### The maximum atomic spin moment of Ga2NiS4 (C2/m) as a function of biaxial strain in the (001) plane: locating a target value

For Ga2NiS4 (C2/m), we look for the biaxial strain in the (001) plane that gives a maximum atomic spin moment of 0.87 μB, accepting a deviation of 0.01 μB. The runs are done with VASP at the rev-vdW-DF2 level. Keep in mind that calculations are possible at -4.5, -3, -1.5 and 0 % and at no other settings.

Run 1 is made at -1.5 %. Result: 0.95 μB. This is too high, and one point alone does not tell us which way to move. The second run, at -4.5 %, gives 0.87 μB. The result is within the tolerance, which completes the search. In total we made two runs.